The aim is to find the biaxial strain in the (11-20) plane at which the volume per atom of AlInO3 (R3c) reaches 10.35 Å³, within 0.01 Å³. Calculations with PBEsol in VASP are used. Only the settings -0.5, 0, +0.5 and +1 % are accessible to the calculations.

The first run, at 0 %, gives 10.21 Å³. The result so far is too low. The search continues on the side indicated by the fact that stretching a crystal usually gives it more volume, with +0.5 % giving 10.28 Å³. A straight line through the last two runs reaches the target at about +1.00 %. The nearest available setting, +1 %, gives 10.35 Å³. At +1 %, with 10.35 Å³, the target is met. In total, three runs were needed.